Tuning the band gap of GeS2 (P4_2/nmc) by number of layers

Target: band gap of GeS2 (P4_2/nmc) equal to 2.6 eV, tolerance 0.1 eV. Variable: number of layers. Method: HSE06@PBE. Program: GPAW 26.7.0. Structural relaxation was performed separately, with PBE+D3(BJ). Runs are available only at the following settings: 1, 2, 3 and 4 layers.

At 4 layers, the calculated value is 2.2 eV. The first run used a setting at one end of the available range and gave a value below the target. Only settings on one side remain. The next run uses 2 layers and gives 2.4 eV.

The change was in the right direction but too small. Continuing to 1 layer gives 2.6 eV. This meets the target within the tolerance, which concludes the search.